**Sb2Te3 (R-3m): the biaxial strain in the (0001) plane needed for a target volume per atom**

Calculations with PBE+D3(BJ) in VASP 6.6.1 determine at which biaxial strain in the (0001) plane the volume per atom of Sb2Te3 (R-3m) reaches 31.47 Å³, to within 0.04 Å³. Calculations are available only at -1, 0, +1 and +2 %.

The first run, at -1 %, gives 31.15 Å³. So far the result is too low. Because stretching a crystal usually gives it more volume, the search moves to +1 %. The result there is 31.74 Å³. A straight line through the two latest results meets the target near +0.1 %, so the next run uses 0 % and gives 31.45 Å³. That result meets the target of 31.47 Å³ within the tolerance. The search stops after three runs.

The table gives every run from this text, in order of execution.

```
strain (%)  volume per atom (Å³)
-1                         31.15
1                          31.74
0                          31.45
```